## Target lattice parameter a of NiAs (NiAs type): scan over pressure

At which pressure does the lattice parameter a of NiAs (NiAs type) come to 3.65 Å, within 0.01 Å? Runs with MACE-MPA-0 in MACE were made to find out. Runs were possible only at the following settings: 0, 5, 10 and 15 GPa.

The search began at 0 GPa, which gave 3.69 Å. The next setting, 10 GPa, was chosen on the side indicated by the fact that pressure usually shortens the lattice parameters, as the value so far was too high. It gave 3.62 Å. From the last two runs, a linear estimate pointed to about 5.7 GPa. At 5 GPa, the nearest setting available, the result was 3.65 Å. The result fell within the tolerance, and no further runs were needed.